Target: a surface energy of 1.532 J/m², within 0.040 J/m². Candidates: 13 films with (001) faces that contain germanium. Each is calculated in turn with PBE, using VASP. Earlier calculations give the mean nearest-neighbour distance of each candidate:

| candidate | crystal structure | film | mean nearest-neighbour distance (Å) |
|---|---|---|---|
| TiSiGe(001) | C2/c | 6.5 Å | 2.5681 |
| CrMoSiGe(001) | P2_1 | 4.8 Å | 2.4369 |
| WSiGe(001) | Cmcm | 9.3 Å | 2.5589 |
| NiRuSiGe(001) | P2_1 | 14.3 Å | 2.3862 |
| SiGeO4(001) | P2/c | 7.0 Å | 1.7147 |
| Ru2SiGe(001) | P2_1 | 14.5 Å | 2.4158 |
| MgGeO3(001) | C2/c | 5.1 Å | 1.7999 |
| FeMoGe2(001) | P2_1 | 9.8 Å | 2.3989 |
| NiPd2IrGe2(001) | P-4m2 | 6.4 Å | 2.5718 |
| NiGe(001) | Pnma | 11.7 Å | 2.3639 |
| Ta3Si4Ge2(001) | C2 | 6.7 Å | 2.6061 |
| NbIrGe(001) | Pnma | 3.7 Å | 2.5708 |
| Ta3Si5Ge(001) | C2 | 13.3 Å | 2.5734 |

Guide: among films with (001) faces that contain germanium, earlier results link a larger mean nearest-neighbour distance with a higher surface energy in most cases.

For Ru2SiGe(001), the first candidate, the surface energy is 2.096 J/m². The value exceeds the target, so the choice moves to a smaller mean nearest-neighbour distance. MgGeO3(001) (1.7999 Å) gives 1.049 J/m². Too low, so next a crystal with a larger mean nearest-neighbour distance: NiGe(001), at 2.3639 Å. It gives 1.373 J/m². To raise the result, the next crystal has a larger mean nearest-neighbour distance: FeMoGe2(001), 2.3989 Å, giving 1.779 J/m². Since the value is too high, the next candidate has a smaller mean nearest-neighbour distance: NiRuSiGe(001), with 2.3862 Å. Result: 1.536 J/m². The search is over: this is the crystal sought. Total: five runs.